**Selection of a crystal from crystals that contain potassium by its formation energy**

The search is for a crystal among 11 crystals that contain potassium whose formation energy is -1.7790 eV/atom within 0.0900 eV/atom. Calculations with MACE-MPA-0 in MACE 0.3.16 are done for one candidate at a time.

Earlier calculations provide mean nearest-neighbour distance for all candidates, as summarised below.

```
candidate	structure	mean nearest-neighbour distance (Å)
KFe2As2	I4/mmm	2.5505
Rb2KTa3O9	P3m1	2.1291
KNbSO2	P4mm	2.2313
KLaZr2O6	Fm-3m	2.2591
KSn2BiO6	Pmm2	2.1662
KBa2Bi3O9	P-3m1	2.3378
K2TiO3	Immm	2.1977
KMnCuCl6	P312	2.4539
KLaTaBiO6	P4mm	2.1922
KFeSeS	Cc	2.4643
KBaZrNbO6	F-43m	2.2241
```

Previous results on crystals that contain potassium were used as a guide. For these, a larger mean nearest-neighbour distance has mostly been accompanied by a higher formation energy.

Starting with Rb2KTa3O9, a value of -2.7494 eV/atom is found. To bring the result up, KLaZr2O6 was tried, having a larger mean nearest-neighbour distance of 2.2591 Å. It gives -3.1885 eV/atom. Against expectation from mean nearest-neighbour distance, the result for KLaZr2O6 is further off. Thus mean nearest-neighbour distance is not all that counts, and the search proceeds. As the result is below the target, KFeSeS was chosen next for its larger mean nearest-neighbour distance (2.4643 Å). This gives -0.7125 eV/atom. From a straight line through the two most recent results, a mean nearest-neighbour distance of about 2.3759 Å is expected to meet the target. KBa2Bi3O9, with 2.3378 Å, is nearest among those left and yields -1.7595 eV/atom. This is therefore the crystal that was being looked for, with the target of -1.7790 eV/atom met within tolerance.